Task: find the thickness of a film with (001) faces at which ZrC (rock salt) has a mean nearest-neighbour distance of 2.299 Å ± 0.002 Å, using PBE in GPAW. Calculations are limited to the settings 4.7, 9.4, 14.1 and 18.8 Å.

The first run, at 14.1 Å, gives 2.303 Å. The value exceeds the target. To find the direction, a second run is made at 9.4 Å. It gives 2.299 Å. The result is close enough to 2.299 Å, and the search ends here.